## Search among crystals that contain barium for a target formation energy

Among 10 crystals that contain barium, one with a formation energy of -2.65 eV/atom (tolerance 0.10 eV/atom) is sought. Candidates are calculated one by one using r2SCAN in GPAW 26.7.0.

The known mean atomic mass of each candidate is listed below.

\begin{tabular}{lrr}
\hline
candidate & structure & mean atomic mass (u) \\
\hline
BaSn2PbO6 & Pmm2 & 68 \\
Ba2NbSbO6 & Amm2 & 59 \\
Ba3Sc2HfO9 & P-3m1 & 55 \\
Ba3TiSn2O9 & P4/mmm & 56 \\
CsBaH3 & cubic perovskite & 55 \\
BaNaHfNbO6 & F-43m & 53 \\
BaWO4 & I4\_1/a & 64 \\
BaGa5 & P6/mmm & 81 \\
Ba3CaZr4O12 & P-42m & 50 \\
Ba2TlPCl2 & P-6m2 & 97 \\
\hline
\end{tabular}

Among crystals that contain barium, a higher mean atomic mass has mostly gone with a higher formation energy in earlier results, and the search uses this to choose the next candidate.

1. First candidate: BaSn2PbO6. Calculated formation energy: -2.01 eV/atom.
2. The result is too high. Ba2NbSbO6, with a lower mean atomic mass (59 u), follows and gives -2.61 eV/atom.

This is the crystal that was looked for, and the search ends.